## Selecting from crystals that contain palladium by transverse speed of sound

Our target is a transverse speed of sound of 1.6 km/s, with a tolerance of 0.1 km/s, somewhere among 10 crystals that contain palladium. We calculate the candidates one by one with PET-OMAD-S in UPET.

The table below lists the mean nearest-neighbour distance of every candidate, as known from earlier calculations.

```json
[
  {"candidate": "Cu6AuPd (Fm-3m)", "mean nearest-neighbour distance (Å)": 2.603},
  {"candidate": "InPd2Bi (Pmn2_1)", "mean nearest-neighbour distance (Å)": 2.765},
  {"candidate": "Pd5Pt3 (R-3m)", "mean nearest-neighbour distance (Å)": 2.746},
  {"candidate": "CuPd3 (Cu3Au type)", "mean nearest-neighbour distance (Å)": 2.693},
  {"candidate": "SrPdGe3 (I4mm)", "mean nearest-neighbour distance (Å)": 2.646},
  {"candidate": "Be2Pd3 (I4/mmm)", "mean nearest-neighbour distance (Å)": 2.376},
  {"candidate": "Hf3Pd5 (P4/mmm)", "mean nearest-neighbour distance (Å)": 2.761},
  {"candidate": "PdTe2 (CdI2 type)", "mean nearest-neighbour distance (Å)": 2.712},
  {"candidate": "PdSn2 (fluorite)", "mean nearest-neighbour distance (Å)": 2.790},
  {"candidate": "AuPdSnSb (P3m1)", "mean nearest-neighbour distance (Å)": 2.746}
]
```

Among crystals that contain palladium, a larger mean nearest-neighbour distance has mostly gone with a lower transverse speed of sound in earlier results, and the search uses this to choose the next candidate. First up is Cu6AuPd, with a result of 2.2 km/s. The target lies below this result, so the search continues with PdSn2, which has a larger mean nearest-neighbour distance of 2.790 Å. It yields 1.3 km/s. Fitting a straight line to the last two results places the target at a mean nearest-neighbour distance of about 2.728 Å. PdTe2, at 2.712 Å, is the closest of those left, and its result is 1.8 km/s. That is too high, so the next candidate has a larger mean nearest-neighbour distance: InPd2Bi, with 2.765 Å. It gives 1.6 km/s. Its result is within the tolerance, so the search stops here with this crystal as the answer.